Using SevenNet-0 in SevenNet, we calculate the formation energy of 10 crystals that contain aluminium one at a time until one reaches -0.456 eV/atom, within 0.100 eV/atom.

We start from the mean atomic mass of the candidates, which is known and listed here.

| candidate | structure | mean atomic mass (u) |
|---|---|---|
| Zr4AlPb | P-6m2 | 99.8 |
| LuAlGaInO6 | Cm | 48.2 |
| Al4Ni3Cu | P4/mmm | 43.4 |
| Zr3AlIn2 | P4/mmm | 88.4 |
| AlGaPN | Pmm2 | 35.4 |
| TaAl4C4 | P-3m1 | 37.4 |
| Sc3Zn2AlO8 | R-3m | 30.0 |
| Y2ScAlO6 | P-6m2 | 34.6 |
| AlGa4P2N3 | Cm | 41.0 |
| SrAl2SnO6 | R32 | 35.6 |

Earlier results give a useful pointer here: among crystals that contain aluminium, those with a higher mean atomic mass tend, in most cases, to have a higher formation energy as well.

The search starts with Sc3Zn2AlO8, whose formation energy is found to be -2.838 eV/atom. This is too low, so a crystal with a higher mean atomic mass is chosen next: Zr4AlPb, with a mean atomic mass of 99.8 u. It gives -0.255 eV/atom. A linear estimate from the last two results suggests a mean atomic mass near 94.4 u. The closest remaining candidate is Zr3AlIn2, with 88.4 u, which yields -0.403 eV/atom. The search thus ends with this crystal, which matches the target of -0.456 eV/atom within the tolerance. In total it took three runs.